The task is to find, among 10 crystals that contain lithium, a crystal with an elastic constant C11 of 28 GPa within 6 GPa. We use SevenNet-l3i5 in SevenNet and treat the candidates one by one. The following table gives, for every candidate, the formation energy known from earlier calculations.

```
candidate	structure	formation energy (eV/atom)
LiInSe	P4/mmm	-0.51
K2LiOs2O6	R-3	-1.26
NaLiTi4O6	P-3m1	-2.50
Li2NbPO6	R3	-2.19
LiGa2CuSe4	I-4	-0.70
NaLiS2	P6_3/mmc	-0.82
LiZn2Tl	I4/mmm	-0.03
LiMg	CsCl type	-0.06
NaLiO2	P3m1	-1.16
Li2NbVS6	R3	-0.83
```

The choice of the next candidate follows a trend seen in earlier results for crystals that contain lithium: a higher formation energy mostly comes with a lower elastic constant C11.

For Li2NbVS6, our first candidate, the calculation yields 68 GPa.

Since the result exceeds the target, the next candidate has a higher formation energy. We take LiInSe (-0.51 eV/atom) and find 36 GPa.

The value lies above the target. We therefore choose LiMg, with a higher formation energy of -0.06 eV/atom, and obtain 30 GPa.

This crystal matches the target 28 GPa and ends the search after three runs.